Here is a search problem. For TiVSi4 (F222), at which biaxial strain in the (100) plane does the strain normal to the plane come to 0.444 % within 0.080 %? The runs use PET-OMAD-S in UPET. The available settings are limited to -2, -1, +1 and +2 %.

Run one is at +2 % and yields -0.726 %.

The value so far is too low. Since a crystal that is stretched in a plane usually gets thinner across it, the next setting should be +1 %. It gives -0.363 %.

Using a linear estimate through the last two points gives about -1.2 %. The nearest setting is -1 %, and there the value is 0.389 %.

This meets the target of 0.444 % within the tolerance, which took three runs in all.